The question was which of 9 crystals that contain vanadium would reach a shear modulus of 109.5 GPa, to within 5.0 GPa. To answer it, the shear modulus was calculated for one candidate after another with PBE, using the unnamed code.

The table below lists the volume per atom of each candidate, taken from earlier calculations.

\begin{tabular}{lrr}
\hline
candidate & structure & volume per atom (Å³) \\
\hline
VO2 & rutile & 9.9 \\
V2W5N7 & Amm2 & 9.9 \\
V2MnCdO7 & C2 & 13.6 \\
Zr2V2WMo & C2/m & 17.5 \\
V3Bi3N8 & Pm & 16.8 \\
VCr2AlO6 & R3 & 9.7 \\
VCo2Si & Heusler & 11.4 \\
VSi2 & P6\_222 & 12.8 \\
ZrV2 & cubic Laves & 16.6 \\
\hline
\end{tabular}

Earlier results for crystals that contain vanadium showed that those with a larger volume per atom mostly had a lower shear modulus, and this was used to guide the choice of candidates.

1. The search began with V2MnCdO7. Its shear modulus came out as 20.1 GPa.
2. Because the result was too low, the search turned to a smaller volume per atom. VCr2AlO6, with a volume per atom of 9.7 Å³, gave 110.0 GPa.

This identified the crystal that had been sought, so no more candidates were checked.